For MgTi2O5 (Cmcm), we look for the biaxial strain in the (001) plane that gives a volume per atom of 11.42 Å³, accepting a deviation of 0.03 Å³. The runs are done with VASP at the PBE level. Keep in mind that calculations are possible at -2, -1, 0, +1 and +2 % and at no other settings.

The starting point is −1 %, with a result of 11.51 Å³. Known from physics: stretching a crystal usually gives it more volume. With the current value too high, the search moves to −2 % and obtains 11.37 Å³. Between −2 % and −1 % there is no further setting to try. Their results bracket the target of 11.42 Å³, but neither lies within the tolerance, so the search stops here. We report −2 % as the closest, with 11.37 Å³, and note that a linear interpolation places the target at about −1.6 %.